Calculations with PBE+D3 in SIESTA 5.4.2 are performed on one candidate at a time to find which of 9 films that contain zinc has an electron affinity of 3.59 eV, within 0.06 eV. Prior to these calculations, the structures were relaxed with PBE.

Earlier calculations provide the band gap for each candidate, as summarized below.

| candidate | crystal structure | film | band gap (eV) |
|---|---|---|---|
| ZnGeN2(100) | Pna2_1 | 11.0 Å | 1.11 |
| Zn2TeS(11-20) | R3m | 8.2 Å | 2.13 |
| Zn4CdSe4S(100) | Imm2 | 6.1 Å | 2.10 |
| Zn2Cd3TeSe4(010) | Cm | 6.5 Å | 1.77 |
| ZnCdHgS3(010) | Cm | 6.1 Å | 1.83 |
| ZnHgTeS(11-20) | R3m | 4.3 Å | 2.08 |
| InGaZnO4(11-20) | R3m | 8.4 Å | 1.37 |
| MgZnO2(11-20) | P3m1 | 6.6 Å | 2.33 |
| ZnGeP2(110) | I-42d | 5.8 Å | 0.32 |

In earlier results for films that contain zinc, crystals with a larger band gap were mostly found to have a smaller electron affinity, and this was taken into account in choosing the next candidate.

The first candidate is InGaZnO4(11-20), for which an electron affinity of 4.70 eV is obtained. To lower the result, a crystal with a larger band gap is selected: Zn2TeS(11-20) (2.13 eV). Its calculation yields 3.29 eV. From a straight line through the last two points, the target is expected near a band gap of 1.97 eV. Among those remaining, ZnHgTeS(11-20) (2.08 eV) is nearest, and its calculation gives 3.38 eV. This result is too low, so a crystal with a smaller band gap is taken next: ZnCdHgS3(010), with a band gap of 1.83 eV. It gives 3.84 eV. No further crystal was identified. From the results obtained so far and the rule used to guide the search, the desired crystal is expected to have a band gap between 1.83 eV and 2.08 eV, yet none of the remaining candidates falls in this interval. The closest value was found for ZnHgTeS(11-20), at 3.38 eV.